For Ga3AsN2 (I-4m2), the question is which biaxial strain in the (100) plane yields a mean nearest-neighbour distance of 2.058 Å, within 0.003 Å. The answer is sought through AM05 calculations performed with VASP 6.6.1. The runs were restricted to -4.5, -3, -1.5 and 0 %, and no other settings can be evaluated.

Starting at 0 %, the value obtained is 2.066 Å. At this stage the result is too high. It is known that stretching a crystal usually moves its atoms apart. The search therefore moves to -1.5 %, where the value is 2.052 Å. The results for the adjacent settings -1.5 % and 0 % enclose the target of 2.058 Å, yet both lie outside the tolerance. The search thus ends without a match. The better of the two is -1.5 %, at 2.052 Å. Linear interpolation between the results indicates a crossing at about -0.9 %.